The question is which of 15 crystals that contain gold reaches a maximum atomic spin moment of 0.4 μB, with a tolerance of 0.1 μB. Candidates are calculated individually with PBEsol in GPAW. The density of states near the Fermi level of each candidate is known from earlier calculations and is listed below.

```
candidate           DOS within 0.2 eV of the Fermi level (states/eV per atom)
InCoAu2 (P3m1)                                                          0.871
CrAu3 (Cu3Au type)                                                      0.487
Mn2CoAuGe2 (P-6m2)                                                      0.805
MnInNiAu (F-43m)                                                        0.571
FeCoAuPd (Pmmm)                                                         0.846
CoAu2Sn (Heusler)                                                       1.143
Mn2Au2SbAs (P4mm)                                                       0.518
MnAu4 (I4/m)                                                            0.303
In3Co4Au (P-6m2)                                                        1.110
CoCuAu2 (C2/m)                                                          1.007
NiAuO2 (P6_3/mmc)                                                       0.531
CoAu2Sn (P-6m2)                                                         1.261
In4Co3Au (P3m1)                                                         0.873
FeAu (R-3m)                                                             0.901
Ni2AgAu (Pmm2)                                                          1.178
```

The candidates are crystals that contain gold. For such crystals that contain gold, earlier results link a higher density of states near the Fermi level with a smaller maximum atomic spin moment in most cases. The choice relies on this link.

The search starts with In4Co3Au, which gives 1.7 μB. Above target. Next is Ni2AgAu, chosen for its higher density of states near the Fermi level (1.178 states/eV per atom), with the result 0.4 μB. This crystal is the one that was looked for, and the search ends here.